# Adjusting biaxial strain in the (0001) plane to reach a target density for Hg3SO6 (P3_121)

At which biaxial strain in the (0001) plane does the density of Hg3SO6 (P3_121) equal 8.21 g/cm³, within 0.01 g/cm³? rev-vdW-DF2 calculations in VASP are used to answer this. Runs are available at -1.2, 0, +1.2 and +2.4 % and at no intermediate or further settings.

The first calculation is done at 0 % and gives 8.13 g/cm³. So far the result is too low. From physics, stretching a crystal usually lowers its density. Accordingly, −1.2 % was run next, and it gave 8.21 g/cm³. This is within the tolerance, so the search ends after two runs.